In this exercise, the strain along [001] under uniaxial stress is varied until the mean nearest-neighbour distance of TiVSi2 (Cmmm) lies within 0.002 Å of 2.527 Å. The mean nearest-neighbour distance is calculated with MS2 in GPAW 26.7.0. Runs can only be set up at the following settings: -1.5, 0, +1.5 and +3 %.

The search begins at 0 %, which gives 2.516 Å. So far the result is too low, and it is known that stretching a crystal usually moves its atoms apart. The search therefore continues with +3 % and obtains 2.537 Å. Drawing a straight line through the last two results gives an estimate of about +1.6 %. We run at +1.5 %, the nearest available setting, and get 2.526 Å. Since this is within the tolerance, no further runs are needed. In total the search took three runs.